Target: a volume per atom of 27.43 Å³ within 0.02 Å³ for ZnCd3Se4 (P3m1). Variable: strain along [11-20] under uniaxial stress. Calculations: PET-MAD-S 1.6, UPET 0.3.1. Runs can be made only at 0, +1.5, +3 and +4.5 %.

The first run is at 0 % and gives 27.30 Å³.

Result so far: too low. Known relation: stretching a crystal usually gives it more volume. Next setting accordingly: +3 %. Value: 27.55 Å³.

Estimate (straight line, last two runs): +1.6 %. Available setting closest to it: +1.5 %, with 27.43 Å³.

That meets the target of 27.43 Å³ within the tolerance, so no further run is needed.